The question was which biaxial strain in the plane normal to [111] gave Cu3N (Pm-3m) an energy above the undeformed crystal of 3.1 meV/atom, within 0.2 meV/atom. It was answered with calculations using PBEsol in the unnamed code. The workflow allowed runs at +0.5, +1, +1.5, +2 and +2.5 % and at no other settings.

A first calculation was made at +1 %. The result was 0.8 meV/atom.

The run left the value too low. As the energy rises as the crystal is deformed further, the setting was moved to +1.5 %, and the result was 1.8 meV/atom.

Continuing in the same direction, the next run was made at +2 %. The result was 3.1 meV/atom.

The tolerance was met at this point, and the search ended.